Screening of crystals that contain antimony for a target band gap

The search concerns which of 16 crystals that contain antimony has a band gap of 1.577 eV to within 0.200 eV. Candidates are evaluated one by one using HSE06@PBE in GPAW 26.7.0. The geometries used here were obtained from an earlier relaxation with PBEsol.

For every candidate, the mean atomic mass is already available and is listed below.

| candidate | mean atomic mass (u) |
|---|---|
| Ga5InSb3P3 (Pm) | 77 |
| Al2GaInSbAsP2 (Pm) | 62 |
| Ta3SbO10 (Pm) | 59 |
| NaTlSb2Se4 (C2/m) | 98 |
| K2Al2Sb2O7 (P-3m1) | 38 |
| ZnPbSb4O12 (P-31m) | 53 |
| Na3SbO4 (P2/c) | 32 |
| Ga4SbAsP2 (I-4) | 67 |
| AlGa7Sb8 (P3m1) | 93 |
| Al8SbAs7 (Pm) | 54 |
| B3SbO6 (C2) | 25 |
| Cs2LiSbCl6 (Fm-3m) | 61 |
| B8Sb4As3P (I-4m2) | 52 |
| YSb5O12 (R-3m) | 49 |
| Al2GaSbP2 (I-4m2) | 51 |
| Ba2LaSbO6 (R-3) | 63 |

Among crystals that contain antimony, a smaller band gap has mostly been found together with a higher mean atomic mass in earlier work. The selection is guided accordingly. A value of 4.010 eV is obtained for Na3SbO4, the first candidate. The result lies above the target, and the next candidate is therefore Ta3SbO10, whose mean atomic mass is higher at 59 u. A value of 3.579 eV is obtained. As the result is too high, Ga5InSb3P3 is calculated next, its mean atomic mass of 77 u being higher. It yields 0.840 eV. Linear estimation based on the last two results indicates a mean atomic mass of roughly 72 u. The candidate nearest to this, Ga4SbAsP2 at 67 u, results in 1.439 eV. The target of 1.577 eV is thus met by this crystal, and no further candidates were examined.